For Zn2TeSe (P3m1), the biaxial strain in the (10-10) plane is to be found at which the in-plane stress comes to -1.79 GPa, with a tolerance of 0.20 GPa. The runs are done with PBE in VASP. Runs may be carried out at -2, -1, +1 and +2 %, and at no other settings.

A starting run at +2 % yields 1.76 GPa. It is known that more stretching needs more tensile stress. With the current value too high, the search was therefore moved to -1 %, which gave -0.94 GPa. Linear estimation from the last two runs points to about -1.9 %, so -2 % is used as the nearest setting. This yields -1.93 GPa. The result lies close enough to the target, and no further runs are needed. In total, three runs were made.

For reference, all runs are collected below in the order in which they were made.

| strain (%) | in-plane stress (GPa) |
|---|---|
| 2 | 1.76 |
| -1 | -0.94 |
| -2 | -1.93 |